## In search of the right pressure: the volume per atom of Al2Cd4AgIr (R3m)

My question here is simple: what pressure brings the volume per atom of Al2Cd4AgIr (R3m) to 18.31 Å³, give or take 0.20 Å³? To find out, I ran PBEsol calculations in VASP 6.6.1. The settings available to me were limited to 0, 5, 10, 15 and 20 GPa.

I started at 0 GPa and got 19.31 Å³. So far the value was too high. It is well established that pressure lowers the volume per atom, so the next setting to try was 5 GPa, and it gave 18.19 Å³.

That is close enough to the target of 18.31 Å³, so the search ends after two runs. Between the runs, an interpolation puts the exact value of 18.31 Å³ at roughly 4.46 GPa.